The thickness of a film with (001) faces is sought at which GeN2 (Pa-3) has an electron affinity of 4.029 eV (tolerance 0.010 eV). Runs are done with LDA in VASP. Relaxation of the structures had been done separately with HSE06. Only 4.7, 7, 9.4 and 11.7 Å are available as settings for the runs.

Run 1 at 9.4 Å: 4.070 eV. Above target. A run at 11.7 Å is added to determine the direction and returns 4.024 eV. That meets the target of 4.029 eV within the set tolerance, so no further runs are needed.